At which biaxial strain in the (100) plane does the mean nearest-neighbour distance of ZrSnPb2O6 (Amm2) equal 2.0947 Å, within 0.0008 Å? PBEsol calculations in VASP 6.6.1 are used to answer this. Runs are available at -3, -2, -1 and 0 % and at no intermediate or further settings.

Starting at -1 %, the calculated value is 2.1000 Å. So far the result is too high. From physics, stretching a crystal usually moves its atoms apart. Accordingly, -3 % was run next, and it gave 2.0876 Å. A straight line through the last two runs reaches the target at about -1.9 %. The nearest available setting is -2 %, which gives 2.0942 Å. This is within the tolerance, so the search ends after three runs.